## Searching crystals with the zinc-blende structure for a crystal with a chosen density

The task is to pick out, among 13 crystals with the zinc-blende structure, one with a density of 4.293 g/cm³, within 0.100 g/cm³. Each candidate is calculated in turn with PBE in the unnamed plane-wave code. What is known beforehand is the mean atomic mass of each crystal, listed in the table below.

| candidate | mean atomic mass (u) |
|---|---|
| InSb | 118 |
| YP | 60 |
| SrO | 52 |
| MgF | 22 |
| TiSi | 38 |
| GaCd | 91 |
| VSb | 86 |
| MoF | 57 |
| MnSb | 88 |
| SiSb | 75 |
| CdI | 120 |
| MgSe | 52 |
| PbSe | 143 |

In earlier calculations on crystals with the zinc-blende structure, a higher mean atomic mass has mostly been accompanied by a higher density, which gives the search a sensible direction.

The calculation begins with YP and returns 3.200 g/cm³. Since the value is below the target, the search moves to a crystal with a higher mean atomic mass, namely GaCd (91 u), which gives 4.895 g/cm³. Drawing a straight line through the two latest results suggests a mean atomic mass of roughly 80 u. The nearest remaining candidate is SiSb, at 75 u, which yields 4.237 g/cm³. At 4.237 g/cm³, SiSb hits the target, and it took three runs to find it.